The question addressed was at which strain along [110] under uniaxial stress the volume per atom of Ir (fcc) attains 14.16 Å³, within 0.01 Å³. It was answered by MEAM calculations performed with LAMMPS. The accessible settings are restricted to -0.8, 0, +0.8 and +1.6 %, and no runs are possible at any other value.

At +0.8 %, a value of 14.21 Å³ was obtained in the first run. So far the result is too high. It is known that stretching a crystal usually gives it more volume. Accordingly, 0 % is chosen as the next setting, and 14.16 Å³ is obtained. With 14.16 Å³ at 0 %, the target of 14.16 Å³ is met. The search required two runs.